For ReW2MoSe8 (P3m1), the strain along [1-100] under uniaxial stress required to bring the volume per atom to 19.37 Å³, within 0.03 Å³, was established by a series of PBE+D3(BJ) calculations with GPAW 26.7.0. The search is limited to the values -2, -1, 0, +1 and +2 %, at which calculations can be performed.

At 0 %, a value of 19.61 Å³ was obtained. The value obtained so far was too high. Since stretching a crystal usually gives it more volume, the search moved to -2 %, which gave 19.36 Å³. The deviation from the target of 19.37 Å³ is smaller than the tolerance, and the search was stopped at this point. Interpolation between the runs places a value of exactly 19.37 Å³ at about -1.92 %.